Question: at which pressure does the lattice parameter c of Cs4Au6S5 (P31m) come to 5.1665 Å, within 0.0200 Å? I answer it with PBEsol calculations in the unnamed code. I have no settings other than 0, 0.5, 1 and 2 GPa to work with.

First run, at 0 GPa: 5.3247 Å. The value so far is too high. Since pressure usually shortens the lattice parameters, I moved to 0.5 GPa, which gave 5.2113 Å. Still short of the target. I move further, to 1 GPa: 5.1127 Å. No setting meets the tolerance. The target lies between the results of 0.5 GPa and 1 GPa, but neither is close enough. The closer one is 0.5 GPa, with 5.2113 Å. A straight line between the two results reaches 5.1665 Å at about 0.73 GPa.